Search over biaxial strain in the (001) plane for a target band gap of K2TaNbO6 (Pm)

For K2TaNbO6 (Pm), the biaxial strain in the (001) plane is varied until the band gap comes to 2.36 eV, within 0.02 eV. The calculations use r2SCAN in the unnamed code. No settings other than -2.25, -1.5, -0.75 and 0 % can be run.

Starting at 0 % gives 2.45 eV.
Because the first run sat at the edge of the range and its value was too high, the search can only move in one direction. -1.5 % is next and yields 2.29 eV.
A straight line through the last two runs reaches the target at about -0.84 %. The nearest available setting is -0.75 %, which gives 2.37 eV.
That meets the target of 2.36 eV. Search complete.